### Worked example: a target band gap among crystals of four elements

Find, among 11 crystals of four elements, one with a band gap of 4.9 eV within 0.2 eV. Each candidate is calculated in turn with HSE06@PBE in GPAW 26.7.0. Structures: relaxed with r2SCAN before the calculations reported here. The table below lists the mean atomic mass of each candidate, known in advance.

```
candidate,structure,mean atomic mass (u)
NaZr2BiO6,P4mm,51.04
Mg2SiGeO6,R3,24.53
Cs3RbAs4O8,Pm,56.99
Na2MgC2O6,R-3,17.30
KLaZr2O6,I-42m,45.64
La2YAl3O9,P4/mmm,39.44
Zn2PbTe2Se,Cm,112.02
Li2CdSnS4,Pmn2_1,46.66
Al2GaIn3As6,Pm,76.47
Mg3TeSeS,P3m1,51.92
Al2GaAsP2,Imm2,43.43
```

Guide: in earlier results for crystals of four elements, the band gap is mostly smaller where the mean atomic mass is higher.

1. First, Na2MgC2O6. Its band gap comes out as 6.7 eV.
2. The result is above the target, so we move to a higher mean atomic mass and take La2YAl3O9, at 39.44 u. Result: 5.0 eV.

This is the crystal sought, found after two runs.